### Tuning the ionisation energy of ZnCdSe2 (R3m) by thickness of a film with (11-20) faces

For ZnCdSe2 (R3m), we look for the thickness of a film with (11-20) faces that gives an ionisation energy of 5.969 eV within 0.010 eV, using LDA calculations in CP2K 2026.2. The structures come from a prior relaxation with PBE. We restrict the calculations to the settings 4.2, 8.4, 12.6 and 16.8 Å, since the setup admits no others.

At 12.6 Å, the first calculation yields 5.770 eV. The result falls short of the target. We test 4.2 Å to learn which way the value moves and get 5.965 eV. This lies within the tolerance, and the search ends after two runs.